The question addressed here is what strain along [1-100] under uniaxial stress gives AlGa2InO6 (R3) a transverse strain of -0.47 %, to within 0.09 %. Each step is a calculation with MACE-MPA-0, carried out in MACE. The available settings are limited to -3, -1.5, +1.5 and +3 %.

At -3 %, the starting point, the result is 0.98 %.

The value so far is too high. Since a crystal that is stretched in one direction usually shrinks across it, the next run used -1.5 %, which gave 0.48 %.

Drawing a straight line through the last two results puts the target near +1.3 %. At +1.5 %, the nearest setting available, the value is -0.47 %.

The result falls within the tolerance, which completes the search.